## Finding a crystal among crystals of space group P-43m that contain selenium that has the wanted lattice parameter a

To find a lattice parameter a of 5.65 Å within 0.05 Å among 12 crystals of space group P-43m that contain selenium, we calculated the candidates one at a time with r2SCAN in the unnamed plane-wave code.

The table below gives the known mean atomic mass of each candidate.

```
candidate  mean atomic mass (u)
Zn4SeS3                      55
NbCu3Se4                     75
FeCu3Se4                     70
MgCd3Se4                     85
Cd4SeS3                      78
Be4Se3S                      38
ZnHg3Se4                    123
NbAu3Se4                    125
Hg3PbSe4                    141
Be4Se3O                      36
Cd4TeSe3                    102
TaCu3Se4                     86
```

The choice is guided by earlier results for crystals of space group P-43m that contain selenium, where the lattice parameter a is mostly larger when the mean atomic mass is higher.

The search begins with Cd4SeS3, at 5.94 Å. The result is above the target, so the next candidate should have a lower mean atomic mass. Zn4SeS3, with 55 u, comes out at 5.46 Å. A straight line through the last two results puts the target at a mean atomic mass of about 64 u. Of the crystals left, FeCu3Se4 comes nearest (70 u) and gives 5.53 Å. Too low. We move to a higher mean atomic mass and try NbCu3Se4 (75 u), which gives 5.66 Å. This is the crystal the search was after, found after four runs.